Calculations with r2SCAN in VASP 6.6.1 were made one candidate at a time to find which of 9 crystals of three elements had a density of states near the Fermi level of 0.111 states/eV per atom, with a tolerance of 0.010 states/eV per atom. All structures used here had first been relaxed with r2SCAN+D3(BJ).

Before the search, the mean atomic mass of every candidate was available. These values are listed in the table that follows.

```json
[
  {"candidate": "SnTeS (P3m1)", "mean atomic mass (u)": 93},
  {"candidate": "HgGeF6 (P4/mmm)", "mean atomic mass (u)": 48},
  {"candidate": "MoPI (P6_3mc)", "mean atomic mass (u)": 85},
  {"candidate": "NbPtTe4 (P2/m)", "mean atomic mass (u)": 133},
  {"candidate": "ReMoSe4 (Cm)", "mean atomic mass (u)": 100},
  {"candidate": "In2BiAs (P4mm)", "mean atomic mass (u)": 128},
  {"candidate": "TaSnS4 (P3m1)", "mean atomic mass (u)": 71},
  {"candidate": "Hf2TiTe6 (P-3m1)", "mean atomic mass (u)": 130},
  {"candidate": "NbAsS4 (Cm)", "mean atomic mass (u)": 49}
]
```

For crystals of three elements, earlier work had found that the density of states near the Fermi level tended to be higher when the mean atomic mass was higher. This served as a guide in choosing candidates.

Starting with ReMoSe4, the calculation gave 0.449 states/eV per atom.

Too high a value led to HgGeF6, whose mean atomic mass of 48 u was lower. The calculation gave 0.104 states/eV per atom.

With this, the crystal in question had been found, and the search concluded.